### Setting the strain along [1-100] under uniaxial stress to reach a target minimum direct gap in Sn4Se3S5 (R3m)

The aim was a minimum direct gap of 0.84 eV for Sn4Se3S5 (R3m), within 0.01 eV, by varying the strain along [1-100] under uniaxial stress. Calculations used r2SCAN in GPAW 26.7.0. Only -2.25, -1.5, -0.75 and 0 % are available as settings for the runs.

The run at 0 % gives 1.00 eV. The result of the first run was too high. That run used a setting at the end of the range, so only one side was left to search. With −0.75 %, the value was 0.95 eV. From a straight line through the last two results, the target lies at about −2.40 %. At −2.25 %, the closest setting, the value is 0.83 eV. The result is close enough to 0.84 eV, so no further runs were needed.